### Finding the biaxial strain in the (0001) plane that gives Se (P3_121) a target mean nearest-neighbour distance

At which biaxial strain in the (0001) plane does Se (P3_121) attain a mean nearest-neighbour distance of 2.456 Å, within 0.001 Å? PBE+D3(BJ) calculations in VASP 6.6.1 address this. The accessible settings are limited to -2.4, -1.6, -0.8 and 0 %.

Starting from 0 %, the result is 2.444 Å.

Starting from the outermost setting produced a result that was too low. This leaves one side of the range, and -0.8 % is tried next, giving 2.449 Å.

Next comes -1.6 %, the setting closest to the linear estimate of about -1.92 %. It gives 2.453 Å.

From a straight line through the two latest results, the target lies near -2.20 %. We use -2.4 %, the closest setting, and obtain 2.457 Å.

The result agrees with the target of 2.456 Å within the tolerance, and the search is complete.